Among 14 crystals that contain oxygen, one with a volume per atom of 11.368 Å³ is sought, within 0.300 Å³. The candidates are calculated one by one with SevenNet-0 in SevenNet.

Each candidate has a known mean atomic mass. These values are listed here.

| candidate | mean atomic mass (u) |
|---|---|
| In2Ag3BiO6 (C2/m) | 72 |
| NaLiO (Pnma) | 15 |
| ZrRuPb2O6 (R3m) | 70 |
| SrZrAl2O6 (R32) | 33 |
| Ba3PbO4 (Amm2) | 85 |
| ZnSnO2 (Pmmn) | 54 |
| YCrO3 (R-3c) | 38 |
| Ba2CaMoO6 (Fm-3m) | 51 |
| RuSnPb2O6 (I4/m) | 73 |
| MgGeO3 (R-3) | 29 |
| Sr3Zr2TiO9 (Cmmm) | 42 |
| HfGeO4 (C2/m) | 53 |
| SrHfO3 (P4/mbm) | 63 |
| BaHfAl2O6 (Imm2) | 47 |

Candidates are chosen with one trend in mind. In earlier results for crystals that contain oxygen, those with a higher mean atomic mass mostly show a larger volume per atom.

1. The first candidate is SrZrAl2O6. Its volume per atom comes out as 10.498 Å³.
2. This is too low. So a crystal with a higher mean atomic mass is next: YCrO3, with 38 u. It gives 11.430 Å³.

This crystal meets the target. No further candidates were checked.